The task is to bring the mean nearest-neighbour distance of Li2InPd (F-43m) to 2.7196 Å, within 0.0005 Å, by changing the strain along [111] under uniaxial stress. Each run is a PBEsol calculation in Quantum ESPRESSO. Only a fixed set of settings can be used. These are 0, +0.75, +1.5 and +2.25 %.

We start at +1.5 %. The result is 2.7228 Å. This lies above the target. A second run at +2.25 % shows the direction. It gives 2.7195 Å. The result lies within the tolerance of the target value. We stop.